**Which biaxial strain in the (100) plane brings PbTiO3 (P4mm) to the wanted volume per atom?**

We look for the biaxial strain in the (100) plane at which the volume per atom of PbTiO3 (P4mm) reaches 12.44 Å³, within 0.03 Å³, and answer this with LDA calculations in Quantum ESPRESSO. We restrict the search to 0, +1.2, +2.4 and +3.6 %, since the setup allows runs at these settings only.

We begin with a run at 0 %, which gives 12.05 Å³. The last run leaves the value too low. It is known that stretching a crystal usually gives it more volume. Accordingly, the next run takes +1.2 %, giving 12.24 Å³. A straight line through the last two runs reaches the target at about +2.5 %. The nearest available setting is +2.4 %, and it gives 12.43 Å³. This lies within the tolerance, and the search closes after three runs.